## Finding the pressure for a set lattice parameter a in Al2PBr (R-3m)

At which pressure does the lattice parameter a of Al2PBr (R-3m) come to 3.7577 Å, within 0.0030 Å? Calculations with PET-OMat-S in UPET answer this. Only the settings 0, 0.5, 1, 1.5 and 2 GPa are available for this search.

Starting at 0 GPa, the calculation gives 3.7965 Å. So far the result is too high, and pressure usually shortens the lattice parameters. The next run therefore uses 0.5 GPa and yields 3.7820 Å. The last two runs, joined by a straight line, point to about 1.34 GPa. The search takes 1.5 GPa, the nearest available, and obtains 3.7560 Å. This lies within the tolerance, so the search stops here.

For reference, the table lists each run in the order in which it was performed.

| pressure (GPa) | a (Å) |
|---|---|
| 0 | 3.7965 |
| 0.5 | 3.7820 |
| 1.5 | 3.7560 |